For ZnSe (zinc blende), the isotropic strain giving a band gap of 1.56 eV, with a tolerance of 0.02 eV, was searched for. The calculations were carried out at the PBEsol level using the unnamed plane-wave code. Calculations can be performed only at the following settings: -3, -2.5, -2, -1.5, -1, 0, +0.5, +1, +1.5, +2 and +3 %.

Initially, +3 % was used, and 0.90 eV was obtained. A value below the target was obtained in the first run, which used a setting at one end of the range. The search is therefore continued on the one remaining side, with +2 %. The result is 1.01 eV. Drawing a straight line through the last two points yields about -3.00 % for the target. The next run was therefore performed at -3 %, giving 1.61 eV. A linear estimate from the two most recent runs gives about -2.58 %. Since -2.5 % is the nearest available setting, it was used. The result was 1.55 eV. The target of 1.56 eV is thus met within the tolerance, and the search is ended after four runs.